### Finding the strain along [0001] under uniaxial stress that gives Si3Ge3N8 (R3) a chosen minimum direct gap

The target is a minimum direct gap of 2.827 eV for Si3Ge3N8 (R3), with a tolerance of 0.030 eV. We vary the strain along [0001] under uniaxial stress and calculate each setting with PBE+D3(BJ) in SIESTA. The choice is limited to 0, +1.5, +3 and +4.5 %. Runs at other settings are not possible.

A first run at 0 % yields 2.946 eV.
Because the first run already sat at the end of the range and came out too high, every remaining setting lies on one side of it. We therefore continued with +1.5 % and obtained 2.816 eV.
With this result inside the tolerance, the search is complete. It took two runs in total.